Which of 10 crystals that contain niobium has a density of 7.539 g/cm³, within 0.200 g/cm³? To answer this, the density was calculated one candidate at a time using MACE-MPA-0 in MACE. The mean atomic mass of every candidate is already known and is listed in the table below.

```
candidate	structure	mean atomic mass (u)
TiTa2NbSi8	Pmm2	60.61
ZrNb2V2N5	Imm2	44.90
Ta3Nb2C5	C2/m	78.87
TaNbC2	C2/m	74.47
Nb3Co8Mo	P-4m2	70.51
TaNb2C3	Immm	67.13
Ti2NbAl5Co4	Pm	46.61
Li2Nb2CdO7	I4/mmm	35.34
ZrNb2VN4	P3m1	48.00
TiNb2MnP2	Pmn2_1	58.43
```

Previous results for crystals that contain niobium reveal a tendency for a higher mean atomic mass to accompany a higher density, and the candidates were chosen with this in mind. The first candidate is ZrNb2V2N5, whose density comes out as 7.140 g/cm³. Since the result is too low, I chose a crystal with a higher mean atomic mass next, namely ZrNb2VN4 (48.00 u), and it gives 7.465 g/cm³. This value is sufficiently close to the target, so this crystal is the one the search was aiming for.